### Selecting from crystals that contain lanthanum a crystal with a wanted volume per atom

Which of these 11 crystals that contain lanthanum reaches a volume per atom of 25.6 Å³, within 0.6 Å³? Candidates are calculated singly with MACE-MPA-0 in MACE.

The mean atomic mass of each candidate is already known:

| candidate | structure | mean atomic mass (u) |
|---|---|---|
| LaTiRu2O6 | R3 | 48.49 |
| La2CdSiO6 | R-3 | 51.43 |
| La2ScTaO7 | Cmmm | 55.97 |
| La2CuAgAs4 | P-4m2 | 93.62 |
| LaGdPd2Sb4 | P4mm | 124.50 |
| KNaLa2Ti4O12 | Imm2 | 36.17 |
| LaSnB12 | P4/mmm | 27.67 |
| La2P | I4/mmm | 102.93 |
| NaLaRu2O6 | Imm2 | 46.00 |
| LaLuAl2O6 | Pmma | 46.38 |
| La2CrNiO6 | Fm-3m | 48.45 |

Earlier results for crystals that contain lanthanum show that a higher mean atomic mass mostly goes with a larger volume per atom. This guides the choice. Calculating LaLuAl2O6 first yields a volume per atom of 10.6 Å³. Since the value is too low, LaGdPd2Sb4 follows, its mean atomic mass being higher at 124.50 u. It yields 25.2 Å³. This crystal meets the tolerance and ends the search.